Problem: for VZn3 (Cu3Au type), which pressure brings the volume per atom to 13.07 Å³ within 0.04 Å³? Each trial is a PET-OMAD-S calculation in UPET. We may compute the crystal at 0, 2, 4 and 8 GPa and at no other setting.

Run 1, at 0 GPa, gives 13.28 Å³. Because pressure lowers the volume per atom, a result that is too high calls for 2 GPa next. It gives 13.09 Å³. The run at 2 GPa gives 13.09 Å³, close enough to 13.07 Å³. That ends the search after two runs.